Biaxial strain in the (0001) plane and the minimum direct gap of NaBiS2 (R-3m): locating a target value

Find the biaxial strain in the (0001) plane for which the minimum direct gap of NaBiS2 (R-3m) equals 1.681 eV, within 0.005 eV. The calculations use PBE and run in CP2K. Only the following settings can be computed: -1.5, -1, -0.5 and 0 %.

We start at 0 %. The result is 1.617 eV. Step 2. The value from the first run is too low. That run used an end setting, so all remaining settings lie on one side of it. We take -0.5 % next. The result is 1.649 eV. Draw a straight line through the last two results. It meets the target near -1.00 %. We run at -1 %, the closest setting. The result is 1.680 eV. The run at -1 % gives 1.680 eV, within the tolerance. The answer is -1 %, found after three runs.